We determine the pressure at which MgZnSn2O6 (R3) attains a minimum direct gap of 2.843 eV to within 0.010 eV, using r2SCAN in VASP 6.6.1. The crystal structures were relaxed beforehand with PBEsol. The accessible settings are restricted to 0, 2, 4, 6 and 8 GPa.

At 0 GPa, the initial calculation yields 2.733 eV. The first run used a setting at one end of the available range and gave a value below the target, so only settings on one side remain. The next run, at 4 GPa, gives 2.844 eV. No further adjustment is required, as this result meets the tolerance.